The aim is to find the pressure at which Zn2CdHgS4 (P3m1) has a mean nearest-neighbour distance of 2.434 Å, to within 0.004 Å. Calculations were carried out with PBE in GPAW. The available settings are limited to 0, 2, 4, 6 and 8 GPa.

Starting at 2 GPa, the calculation returns 2.407 Å.

The result up to this point is too low. Given that pressure usually brings the atoms closer together, the setting 0 GPa is taken next, and it gives 2.432 Å.

This agrees with the target of 2.434 Å within the tolerance, and the search ends after two runs.